We want to find, among 9 crystals that contain barium, one with a volume per atom of 20.391 Å³, give or take 0.700 Å³. Candidates are calculated one after another with PET-OMat-S in UPET. Below, each candidate is listed with its known mean atomic mass.

```
candidate   structure  mean atomic mass (u)
BaTe        rock salt                132.47
Ba2MnCrO6       P-3m1                 47.76
Ba2HfS4        I4/mmm                 83.06
BaSi             Cmcm                 82.71
Ba3Mn2O8         R-3m                 49.99
BaLiP           P-62m                 58.41
Ba2CaWO6        Fm-3m                 59.46
BaCa2Ti3O9       Cmmm                 33.67
Ba2NaLiP2       P-62m                 61.09
```

Earlier results for crystals that contain barium show that those with a higher mean atomic mass mostly have a larger volume per atom, which guides the choice.

Starting with Ba3Mn2O8, the result is 16.252 Å³.

This is below the target, so we move to a crystal with a higher mean atomic mass, namely Ba2NaLiP2 (61.09 u), which gives 27.626 Å³.

The linear estimate from the last two results is a mean atomic mass of about 54.03 u. The closest remaining candidate is BaLiP, at 58.41 u, which gives 26.169 Å³.

The search has ended without a match. Going by the results so far and the rule that guided the search, the crystal we are after should have a mean atomic mass between 49.99 u and 58.41 u, but none of the untried candidates falls in that range. The nearest result was for Ba3Mn2O8, at 16.252 Å³.